The task is to find, among 15 crystals that contain nitrogen, one with a minimum direct gap of 1.7 eV, to within 0.2 eV. Each candidate needs its own r2SCAN calculation in the unnamed plane-wave code.

Earlier calculations give the mean nearest-neighbour distance for every candidate. We collect these values in the following table.

```
candidate          mean nearest-neighbour distance (Å)
BeSiN2 (Pna2_1)                                  1.742
Sc3InN4 (C2/m)                                   2.234
ZrZnN2 (P3m1)                                    2.035
AlN (WC type)                                    2.069
TaCd2N3 (C2/m)                                   2.180
ScIn3N4 (P-43m)                                  2.125
Al3BN4 (Cmc2_1)                                  1.731
YAl2N3 (Immm)                                    2.065
Zn2PN3 (Cmc2_1)                                  1.756
ZnWN2 (P6_3/mmc)                                 2.135
Al3InN4 (Pmm2)                                   1.921
LaSc3N4 (Cmmm)                                   2.313
Ba3ZnN2O (P4/mmm)                                2.283
YAl2Ga3N6 (P3m1)                                 1.947
Y6AlInN8 (C2/m)                                  2.338
```

Among crystals that contain nitrogen, those with a larger mean nearest-neighbour distance mostly have a smaller minimum direct gap in earlier results, and this guides our choice.

1. First you compute Sc3InN4 and get 1.1 eV.
2. Too low, so you choose ZnWN2, whose mean nearest-neighbour distance is smaller at 2.135 Å. The calculation gives 1.8 eV.

The value is close enough to 1.7 eV, so this crystal is the answer.